Finding the pressure that gives LaH2 (fluorite) the wanted volume per atom

The task is to find out at which pressure the volume per atom of LaH2 (fluorite) equals 13.612 Å³, within 0.080 Å³, using calculations with PBEsol in the unnamed code. One practical point before we go on: calculations can be done only at 0, 2.5, 5 and 10 GPa.

For a start, we try 0 GPa, which gives 14.597 Å³. Our result is too high, so we need to move the setting. We know that pressure lowers the volume per atom. That points us to 2.5 GPa, which gives 14.094 Å³. A straight line through the last two runs reaches the target at about 4.9 GPa. The nearest setting available is 5 GPa, and it gives 13.659 Å³. This result is within the tolerance, and we are done after three runs.

Here are all the runs from this walkthrough, shown in the order we ran them.

<table>
<tr><th>pressure (GPa)</th><th>volume per atom (Å³)</th></tr>
<tr><td>0</td><td>14.597</td></tr>
<tr><td>2.5</td><td>14.094</td></tr>
<tr><td>5</td><td>13.659</td></tr>
</table>